Suppose we need Mg3ZnO4 (P4/mmm) with an electron affinity of 2.42 eV, within 0.01 eV. Which thickness of a film with (110) faces achieves this? Calculations with PBEsol in VASP 6.6.1 will tell. Calculations are available only at the following settings: 4.2, 6.3, 8.5 and 10.6 Å.

The first run, at 4.2 Å, gives 2.58 eV.

Our first choice was an extreme setting, and it produced a value that is too high. Only one side of the range is left to search. Running 8.5 Å gives 2.43 eV. Since this result is within the tolerance of the target, no further run is needed.